Selecting a crystal with a target formation energy from crystals that contain potassium

This section seeks, among 9 crystals that contain potassium, a crystal whose formation energy equals −2.344 eV/atom to within 0.080 eV/atom, with each candidate calculated in turn using MACE-MPA-0 as implemented in MACE. Earlier calculations have already provided the mean nearest-neighbour distance for every candidate, and these values are collected below.

| candidate | structure | mean nearest-neighbour distance (Å) |
|---|---|---|
| K2TaSbO6 | Fm-3m | 2.1761 |
| K3Au3Sb2 | R-3m | 3.0454 |
| KLaNbRuO6 | F-43m | 2.1717 |
| KPd2O3 | R-3m | 2.1677 |
| Rb2KAuO | P4/mmm | 2.9291 |
| KMgSb | P6_3mc | 3.0598 |
| KTi2BiO6 | C2/m | 1.9962 |
| K2TiO3 | Immm | 2.1977 |
| KLaTaInO6 | P4mm | 2.1671 |

Earlier results for crystals that contain potassium show that those with a larger mean nearest-neighbour distance mostly have a higher formation energy, and this trend guides the choice of candidates.

The first crystal calculated is KMgSb, which gives −0.395 eV/atom.

With the value too high, the next choice is KLaNbRuO6, which has a smaller mean nearest-neighbour distance of 2.1717 Å and gives −2.379 eV/atom.

This is accordingly the crystal that the search set out to find.